# Finding the biaxial strain in the (110) plane at which SiC (zinc blende) reaches a wanted minimum direct gap

This search targets a minimum direct gap of 4.08 eV (within 0.05 eV) for SiC (zinc blende), varying the biaxial strain in the (110) plane. All runs use PBEsol in Quantum ESPRESSO 7.5. Runs can be performed at 0, +1.5, +3 and +4.5 %, but not at any intermediate setting.

At 0 %, the first result is 4.46 eV. Starting from an extreme setting, the first result came out too high. This leaves the settings on one side only, and the next run, with +3 %, yields 4.00 eV. With the target between the values at 0 % and +3 %, we run at +1.5 % and get 4.23 eV. The target of 4.08 eV lies between the results for +1.5 % and +3 %, which are neighbouring settings, but neither is within the tolerance. The closest is +3 %, with 4.00 eV. A straight line between the two results reaches the target at about +2.5 %.